Among 12 crystals of two elements, one with a mean nearest-neighbour distance of 2.3716 Å is wanted. Results within 0.0200 Å count as a match. The mean nearest-neighbour distance comes from MACE-MPA-0 calculations in MACE 0.3.16, done for one candidate after another.

For all candidates, the mean atomic mass is already available. The following table lists it.

| candidate | mean atomic mass (u) |
|---|---|
| TiOs (CsCl type) | 119.05 |
| Co9S8 (Fm-3m) | 46.29 |
| Si5Ge (Imm2) | 35.51 |
| PdSi (P2_13) | 67.25 |
| Ga2O3 (Cmcm) | 37.49 |
| ReW (Cmmm) | 185.03 |
| Mn3Sn (P6_3/mmc) | 70.88 |
| Al2Mo (P6/mmm) | 49.97 |
| Ag4Au (Ccce) | 125.69 |
| Ti3Ni (P6_3/mmc) | 50.57 |
| FeS (Pnma) | 43.95 |
| Nb4N3 (I4/mmm) | 59.09 |

Among crystals of two elements, a higher mean atomic mass mostly goes with a larger mean nearest-neighbour distance. This is known from earlier results. It helps us choose the next candidate.

The first candidate is Ti3Ni. Its mean nearest-neighbour distance comes out as 2.6825 Å.

The last result is above the target. So I looked for a lower mean atomic mass. Si5Ge has a mean atomic mass of 35.51 u and gives 2.3743 Å.

This crystal meets the target. No further candidates need to be checked.